**Finding the share of Sb replaced by As at which Al8In2Sb5P5 (Cm) has the wanted density**

At which share of Sb replaced by As does Al8In2Sb5P5 (Cm) reach a density of 3.66 g/cm³, within 0.02 g/cm³? We settle this with PBE calculations done in VASP. The calculations can be done at 0, 20, 60, 80 and 100 % and at no other settings.

A first run at 20 % yields 3.78 g/cm³. The value is above the target. With only one point we cannot yet see the direction, so the next run was at 60 %, giving 3.65 g/cm³. That meets the target of 3.66 g/cm³ within the tolerance, which ends the search after two runs.